## Finding the biaxial strain in the (001) plane at which Sr2ZrO4 (I4/mmm) reaches a given band gap

Exercise: at which biaxial strain in the (001) plane does the band gap of Sr2ZrO4 (I4/mmm) reach 3.12 eV, within 0.01 eV? We answer this with PBE calculations in CP2K 2026.2. All structures had been relaxed with r2SCAN before these calculations were made. Consider only 0, +0.8, +1.6 and +2.4 %, since runs at any other setting are not possible here.

At +2.4 %, the calculation yields 2.98 eV. The first value is too low, and it was obtained at an end of the range. Only one direction is left. Setting +1.6 % gives 3.04 eV. From the last two runs, a linear estimate gives +0.53 %. The run at the nearest setting, +0.8 %, yields 3.12 eV. The tolerance is satisfied, and the search is complete.